### Selecting from crystals that contain aluminium by mean nearest-neighbour distance

We have 13 crystals that contain aluminium and want one with a mean nearest-neighbour distance of 2.62 Å, allowing 0.03 Å. Calculations with PET-OMAD-S in UPET are made for one candidate at a time. The table below lists the mean atomic mass of each candidate, which is already known.

| candidate | mean atomic mass (u) |
|---|---|
| ScAl2InN4 (R-3m) | 34 |
| AlRh2Mo (P4/mmm) | 82 |
| ScAl2In2N5 (I-4m2) | 40 |
| AlGaIn4N6 (Cm) | 53 |
| Al2AsP (Pmm2) | 40 |
| GaAlAs2 (C222) | 62 |
| Al2Ga (I4/mmm) | 41 |
| Y2Al2SiGe (C2/m) | 55 |
| AlCuO2 (P6_3/mmc) | 31 |
| NbAlO4 (P2/c) | 31 |
| Al4Ga2Sb4AsP (P3m1) | 70 |
| AlIn5AsP5 (P1) | 69 |
| AlGaIn2Sb4 (R3m) | 102 |

Among crystals that contain aluminium, a higher mean atomic mass has mostly gone together with a larger mean nearest-neighbour distance in earlier results, and this guides our choice.

The first candidate is ScAl2In2N5, and its mean nearest-neighbour distance comes out as 2.01 Å. Since we are below the target, we choose a crystal with a higher mean atomic mass. AlRh2Mo, at 82 u, gives 2.60 Å. This is the crystal we were looking for, and the search ends here after two runs.